Among 8 crystals that contain titanium, a crystal with a formation energy of -1.290 eV/atom, to within 0.060 eV/atom, was sought. Candidates were calculated one after another with r2SCAN+SOC, using the unnamed code.

The following table records the mean nearest-neighbour distance of the candidates, taken from calculations made earlier.

| candidate | mean nearest-neighbour distance (Å) |
|---|---|
| Ti2SiN (P6_3/mmc) | 2.2258 |
| Ti3AlC2 (P6_3/mmc) | 2.2297 |
| Ti3MoN4 (Pmmm) | 2.1072 |
| Zr4Ti4CdAg3 (I4mm) | 2.8556 |
| TiMo (Cmmm) | 2.6594 |
| TiMo2Si6 (C222) | 2.5132 |
| Ti3Ru2W (P4/mmm) | 2.6736 |
| Ti4CN2 (I4/mmm) | 2.0779 |

Earlier results for crystals that contain titanium showed that those with a larger mean nearest-neighbour distance mostly had a higher formation energy, and this guided the choice of candidates. The first calculation, for Ti3AlC2, yielded -0.929 eV/atom. Being too high, the result led to the choice of Ti4CN2, a crystal with a smaller mean nearest-neighbour distance of 2.0779 Å, which yielded -1.482 eV/atom. A linear estimate based on the last two results gave a mean nearest-neighbour distance of about 2.1306 Å. The candidate Ti3MoN4, with 2.1072 Å, was closest and resulted in -1.523 eV/atom. For Ti3MoN4, the result moved in the wrong direction, so the mean nearest-neighbour distance alone did not determine the outcome. Being too low, the result led to the choice of Ti2SiN, a crystal with a larger mean nearest-neighbour distance of 2.2258 Å, which yielded -1.317 eV/atom. The crystal was therefore the one sought, and the search concluded.